**The pressure required for a chosen maximum zone-centre phonon frequency without LO shift in MgScSe2I (I-4m2)**

The task is to find the pressure that puts the maximum zone-centre phonon frequency without LO shift of MgScSe2I (I-4m2) at 317.4 cm⁻¹, with a tolerance of 2.0 cm⁻¹. We calculate with r2SCAN, using VASP. The available settings are 0, 1.5, 3, 4.5 and 6 GPa. There are no runs at any other setting.

Starting point: 0 GPa, which gives 291.6 cm⁻¹.

Too low at an extreme setting means the search can only move one way. The next run uses 3 GPa and returns 318.0 cm⁻¹.

Inside the tolerance. The search finishes after two runs.

For exactly 317.4 cm⁻¹, interpolation between runs gives about 2.93 GPa.